# The band gap as a selection criterion for crystals that contain oxygen

The task is to find, among 10 crystals that contain oxygen, one with a band gap of 4.0 eV ± 0.2 eV. Candidates are calculated one after another with PBE+D3 in SIESTA 5.4.2. Structural relaxation was not part of these runs. It had been done before, with PBE.

Known values of the mean atomic mass for the candidates are as follows.

| candidate | mean atomic mass (u) |
|---|---|
| LaLuAl2O6 (I-42m) | 46.4 |
| NaLaSn2O6 (P4/mmm) | 49.5 |
| MgSiO3 (C2/c) | 20.1 |
| LaAl2BiO6 (P4/nbm) | 49.8 |
| SiO2 (C222_1) | 20.0 |
| SiGeO4 (C222_1) | 27.5 |
| Mg2As2O7 (C2/m) | 28.2 |
| In2O3 (R-3c) | 55.5 |
| SiO2 (rutile) | 20.0 |
| ZnAlInO4 (R3m) | 38.7 |

A guide for the search comes from earlier results for crystals that contain oxygen. Within this group, a higher mean atomic mass mostly goes with a smaller band gap. The first candidate is MgSiO3, with a band gap of 4.4 eV. The value is too high. We move to a higher mean atomic mass and take SiGeO4 (27.5 u), which gives 4.0 eV. That is within the tolerance, so this is the crystal the search was meant to find.